**A target mean nearest-neighbour distance among crystals that contain vanadium**

Task: among 10 crystals that contain vanadium, find one whose mean nearest-neighbour distance is 2.26 Å, within 0.02 Å. Candidates are computed one after another. We use PBEsol in VASP.

The mean atomic mass is known for all candidates. The table gives it.

```
candidate   structure  mean atomic mass (u)
TiNb2VO8         C222                    34
TiVMnNi          P4mm                    53
TaVS5             P-1                    56
TiTa2VGe4        P2/m                    94
BaNdV2O5       P4/mmm                    51
VSbO4            Cmmm                    39
NbV2SnO8         Immm                    37
VMo3Si4Ge4       Imm2                    62
VNiRu2Si4          Pm                    53
TaVBe2P2        P-6m2                    52
```

We limit the rule to crystals that contain vanadium. For these, earlier results show that a higher mean atomic mass mostly means a larger mean nearest-neighbour distance. The next candidate is chosen accordingly. First candidate: VSbO4, with a mean nearest-neighbour distance of 1.99 Å. The value falls short of the target. We pick a higher mean atomic mass. TaVS5 has 56 u and yields 2.25 Å. This crystal is the one we were looking for. The search ends.